Among 13 crystals that contain tin, which reaches a shear modulus of 73.1 GPa to within 3.0 GPa? MACE calculations with MACE-MPA-0, one candidate at a time, will tell. Earlier calculations give the following volumes per atom for the candidates.

| candidate | structure | volume per atom (Å³) |
|---|---|---|
| Y2InSn5 | I4/mmm | 26.12 |
| In3Au2PdSn6 | Cm | 26.42 |
| PdPt5Sn8 | P2/m | 21.87 |
| SrHf2SnO6 | Pmm2 | 14.49 |
| Cu2AgSn | P2_1/m | 16.09 |
| MgSnPb2Te4 | P2/m | 32.64 |
| LiMgAuSn | F-43m | 18.70 |
| BaSnO3 | cubic perovskite | 14.65 |
| Ge5Sn4Pb | R3m | 29.86 |
| SrSn2PbO6 | Pmm2 | 14.11 |
| GaAu2Sn2Sb | P-4m2 | 24.97 |
| Si7Ge8Sn | F-43m | 22.48 |
| Sn3PbO8 | Cmmm | 13.10 |

The volume per atom serves as a guide here, since earlier results for crystals that contain tin show that a larger volume per atom mostly comes with a lower shear modulus. First run: MgSnPb2Te4, giving 20.1 GPa. The result is below the target. We move to a smaller volume per atom and take LiMgAuSn (18.70 Å³), which gives 12.9 GPa. The result for LiMgAuSn moved away from the target, against the rule of thumb, so the volume per atom is not all that matters. Since that is too low, SrSn2PbO6, with a smaller volume per atom of 14.11 Å³, is next. Result: 71.7 GPa. The crystal fits the target 73.1 GPa. The search is finished.